Using PBEsol in the unnamed plane-wave code, we calculate the longitudinal speed of sound of 9 crystals that contain arsenic one by one until we find a value within 0.030 km/s of 4.530 km/s.

From earlier calculations, the volume per atom of each candidate is already known:

| candidate | structure | volume per atom (Å³) |
|---|---|---|
| AlGaIn2As2P2 | Fmm2 | 23.96 |
| In6As5N | P31m | 25.52 |
| GaIn3As2P2 | Amm2 | 25.35 |
| In6SbAs3P2 | P3m1 | 28.24 |
| HfTiAsC | P3m1 | 14.39 |
| AlGa2SbAs2 | P3m1 | 24.67 |
| Be2GeSnAs4 | I-4 | 20.73 |
| In2AsP | Pmn2_1 | 26.71 |
| Mg2GeSnAs4 | I-4 | 26.05 |

We rely on a trend seen earlier for crystals that contain arsenic: where the volume per atom is larger, the longitudinal speed of sound is mostly lower. This helps decide which candidate comes next. We start with AlGa2SbAs2. It gives 4.675 km/s. That is above the target, so the next candidate should have a larger volume per atom: Mg2GeSnAs4, whose volume per atom is 26.05 Å³. It gives 4.432 km/s. According to a straight line through the two most recent results, the target corresponds to a volume per atom of about 25.49 Å³. The candidate closest to this value is In6As5N, with 25.52 Å³, and it produces 4.134 km/s. The rule of thumb failed for In6As5N, whose result moved away from the target. Volume per atom is only part of the picture, and the search goes on. Since the value is too low, the next choice is GaIn3As2P2, whose volume per atom of 25.35 Å³ is smaller. It yields 4.534 km/s. This is close enough to the target, and the search among the candidates ends here after four runs.